# A crystal with the wanted band gap among crystals of space group I-42d

Here is how I searched 13 crystals of space group I-42d for a band gap of 2.90 eV, within 0.10 eV. The runs used GLLB-SC in GPAW, one candidate at a time. The structures were relaxed first, with r2SCAN. These calculations used them as they were. The mean atomic mass is already known for every candidate. Here it is:

| candidate | mean atomic mass (u) |
|---|---|
| GaAgSe2 | 84 |
| CdGeP2 | 62 |
| MgGeAs2 | 62 |
| Ga2GeS | 61 |
| InAlN2 | 42 |
| ZnSiP2 | 39 |
| ZnSiAs2 | 61 |
| SiSe2 | 62 |
| Mg2SeS | 40 |
| MgSiP2 | 29 |
| InAlSb2 | 96 |
| ZnSiSb2 | 84 |
| SnS2 | 61 |

Earlier results for crystals of space group I-42d show that those with a higher mean atomic mass mostly have a smaller band gap. I used that to pick the next candidate.

1. The first run was for Ga2GeS. It gave a band gap of 1.44 eV.
2. Too low. Next was Mg2SeS, with a lower mean atomic mass of 40 u. The result was 5.55 eV.
3. That is too high, so I picked a crystal with a higher mean atomic mass: InAlN2, at 42 u. It gave 2.62 eV.

The search came up empty after three runs. For a target of 2.90 eV, the results and the search rule say the mean atomic mass should lie between 40 u and 42 u. No untried candidate does. InAlN2 was the closest, at 2.62 eV.